### Adjusting biaxial strain in the (001) plane to reach a target density in NiRu3 (Pmm2)

For NiRu3 (Pmm2), the biaxial strain in the (001) plane is varied until the density comes to 11.303 g/cm³ within 0.020 g/cm³, with each run calculated by LAK in VASP. At present, the calculations can be carried out at -1.5, -0.75, 0, +0.75 and +1.5 % only.

Starting at 0 %, the calculation gives 11.209 g/cm³.

The value so far is too low. Because stretching a crystal usually lowers its density, the next run uses -1.5 %, which gives 11.412 g/cm³.

Next, -0.75 % is chosen as the setting nearest to -0.69 %, where a straight line through the last two runs meets the target. It gives 11.312 g/cm³.

Here the result falls within the tolerance around the target 11.303 g/cm³, and the search ends.

For reference, all runs carried out so far are collected here in the order they were made.

| strain (%) | density (g/cm³) |
|---|---|
| 0 | 11.209 |
| -1.5 | 11.412 |
| -0.75 | 11.312 |